Which of 10 crystals of three elements has an extinction coefficient at 589 nm of 0.30, within 0.02? The extinction coefficient at 589 nm is calculated with HSE06 in VASP, one candidate at a time.

The table below lists the band gap of every candidate, taken from earlier calculations.

| candidate | structure | band gap (eV) |
|---|---|---|
| ScCuS2 | I-42d | 2.27 |
| VAuO3 | R-3 | 1.58 |
| CaAg2S2 | P-3m1 | 1.87 |
| AlCuSe2 | P6_3/mmc | 1.89 |
| Mg2HgAs2 | P3m1 | 0.45 |
| MgSiO3 | R-3 | 8.20 |
| NaCdF3 | cubic perovskite | 4.50 |
| MgPbP2 | I-42d | 1.15 |
| MgAs3P | Pc | 0.73 |
| Sc3Ga5N8 | I-4m2 | 3.38 |

Among crystals of three elements, a larger band gap mostly goes with a lower extinction coefficient at 589 nm, according to earlier results. We use this to choose the next candidate.

For the first candidate, ScCuS2, the calculation gives 0.00.

The value falls short of the target, which points to a crystal with a smaller band gap. Mg2HgAs2 has 0.45 eV, and its calculation gives 1.14.

The linear estimate from the last two results is a band gap of about 1.79 eV. Of the crystals left, CaAg2S2, at 1.87 eV, is nearest, and it gives 0.18.

A straight line through the last two results puts the target at a band gap of about 1.69 eV. Among the remaining candidates, VAuO3 comes nearest, with 1.58 eV, and gives 0.11.

With VAuO3, the value moved away from the target instead of towards it. This shows that the band gap does not settle the matter alone, and the search continues. Since the value is too low, we choose MgAs3P, whose band gap is smaller, at 0.73 eV. Its result is 0.30.

This crystal meets the target of 0.30 within the tolerance, so it is the one we wanted.